A formation energy of -1.064 eV/atom, within 0.070 eV/atom, is sought among 8 crystals of space group P4_2/mnm that contain oxygen. Candidates are calculated one after another with SevenNet-l3i5 in SevenNet. Earlier calculations provide the volume per atom of all candidates. They are collected in the table below.

| candidate | volume per atom (Å³) |
|---|---|
| TiO2 | 10.7 |
| NbO2 | 12.2 |
| Na3AgO3 | 15.3 |
| Na3AuO3 | 15.0 |
| SnO2 | 12.6 |
| MgSb2O6 | 11.6 |
| MgTa2O6 | 11.8 |
| Na3CuO3 | 13.7 |

Earlier results for crystals of space group P4_2/mnm that contain oxygen suggest a rule. A larger volume per atom mostly comes with a higher formation energy. Candidates were chosen with this in mind.

SnO2 is calculated first. Its formation energy comes out as -1.642 eV/atom. This lies below the target. A larger volume per atom is needed. Na3CuO3 has 13.7 Å³ and gives -1.148 eV/atom. This is too low. A crystal with a larger volume per atom is next. This is Na3AuO3, with a volume per atom of 15.0 Å³. It gives -1.083 eV/atom. This crystal is the one sought. The search needed three runs in total.